We searched 12 crystals of four elements for one with a band gap of 1.4 eV (within 0.1 eV). Candidates were calculated one after another with evGW@r2SCAN in VASP 6.6.1. Before these calculations, all structures had already been relaxed with HSE06.

We used the known mean atomic mass of the candidates, listed here.

| candidate | mean atomic mass (u) |
|---|---|
| SiGe4Sn3C8 (Fmm2) | 48.18 |
| Y2ScAlO6 (C2/m) | 34.57 |
| Cd4Te2SeS (Cm) | 101.98 |
| LaY2Al3O9 (Cm) | 36.11 |
| CuCSN (R3m) | 30.41 |
| Si3Ge4SnC8 (Fmm2) | 36.85 |
| LaAlAu2O4 (C2/m) | 77.98 |
| Cd2Si2AsP3 (C2) | 56.10 |
| Cd2Sn2AsP3 (C2) | 78.76 |
| Cd4SiSnO8 (P2/m) | 51.74 |
| Ba2HfTiO6 (P4/mmm) | 59.70 |
| Cd2Ge2AsP3 (C2) | 67.24 |

Earlier results had shown that, for crystals of four elements, the mean atomic mass and band gap mostly move in opposite directions, a higher mean atomic mass going with a smaller band gap. This informed the choice.

The first candidate was Cd4SiSnO8, and its band gap came out as 2.3 eV.

Since the result was too high, we chose Ba2HfTiO6, with a higher mean atomic mass (59.70 u). Its result was 4.5 eV.

The result for Ba2HfTiO6 moved away from the target, against the rule of thumb, so the mean atomic mass was not all that counted. The search went on. Since the result was too high, we chose Cd4Te2SeS, with a higher mean atomic mass (101.98 u). Its result was 1.4 eV.

This crystal met 1.4 eV, which ended the search after three runs.